**Setting the electron affinity of Si (diamond) by adjusting the thickness of a hydrogen-capped film with (111) faces**

At which thickness of a hydrogen-capped film with (111) faces does the electron affinity of Si (diamond) reach 3.51 eV, within 0.02 eV? Calculations with PBE in GPAW 26.7.0 with local orbitals answer this. Keep in mind that the crystal can be computed at 6.3, 9.5, 12.6 and 15.8 Å only.

A first run is made at 6.3 Å, and it gives 3.32 eV. Next comes 9.5 Å, which gives 3.51 eV. It is chosen because the first run, made at the extreme setting, gave a value that was too low, so only settings on the opposite side are left to try. No more runs are needed, since this result is within the tolerance of the target.